# Identifying, among films with (010) faces, a crystal with the required ionisation energy

Among 13 films with (010) faces, we seek one whose ionisation energy is 6.6 eV within 0.1 eV, calculating candidates one by one with r2SCAN in VASP 6.6.1.

The band gap of every candidate is already known from previous calculations. The values are as follows.

\begin{tabular}{lrrr}
\hline
candidate & crystal structure & film & band gap (eV) \\
\hline
Al2InSb3(010) & Imm2 & 13.5 Å & 0.9 \\
B4PN3(010) & Cm & 6.8 Å & 1.6 \\
CsBaI3(010) & Pnma & 5.2 Å & 4.7 \\
BaCl2(010) & Pnma & 4.7 Å & 6.4 \\
Zn2SnO4(010) & Pbam & 9.7 Å & 2.1 \\
Ta2O5(010) & Pmmn & 19.5 Å & 1.5 \\
Pb3TeSe2(010) & C2/c & 19.8 Å & 0.6 \\
Al3InN4(010) & Cm & 6.4 Å & 2.1 \\
AlAgO2(010) & Pna2\_1 & 10.3 Å & 1.1 \\
Cu2GeS3(010) & Cc & 16.7 Å & 0.7 \\
Li3Al2GaO6(010) & C2/m & 12.8 Å & 4.2 \\
Ga4Sb3As(010) & Cm & 8.5 Å & 0.9 \\
AlGaIn4N6(010) & Cm & 10.2 Å & 1.0 \\
\hline
\end{tabular}

Earlier results for films with (010) faces show that those with a larger band gap mostly have a higher ionisation energy, and this guides the choice of candidate.

First in line is Al3InN4(010), with a calculated ionisation energy of 5.7 eV. This is too low, so a crystal with a larger band gap is taken next: Li3Al2GaO6(010), whose band gap is 4.2 eV. It gives 6.3 eV. A linear estimate places the target at a band gap of about 5.2 eV, and the remaining candidate nearest to it is CsBaI3(010), whose band gap is 4.7 eV. Its result is 6.6 eV. The target of 6.6 eV is matched to within the tolerance, and the search among the crystals stops here.